# Which of the crystals of space group P3m1 has the wanted minimum direct gap

The task is to find, among 10 crystals of space group P3m1, one with a minimum direct gap of 1.40 eV ± 0.05 eV. Candidates are calculated one by one with PBEsol+D3 in SIESTA 5.4.2.

The table below gives the formation energy of each candidate, taken from earlier calculations.

```
candidate   formation energy (eV/atom)
Zn3Te2Se                         -0.30
Ga2In2Se3S                       -0.56
CdPbI4                           -1.03
Mg4TeS3                          -1.33
MgCd3Se2S2                       -0.81
Zn4TeS3                          -0.71
GaInN2                           -0.44
MgCdSe2                          -0.86
In4TeSe2S                        -0.47
Mg2Zn3CdO6                       -1.95
```

The candidates are crystals of space group P3m1. In earlier results for such crystals, a higher formation energy mostly went with a smaller minimum direct gap. This rule guides the search. The search starts with In4TeSe2S. The result is 0.22 eV. This is below the target. A candidate with a lower formation energy is needed, and Mg4TeS3 (-1.33 eV/atom) is chosen. It gives 1.41 eV. This is the crystal sought. The search took two runs.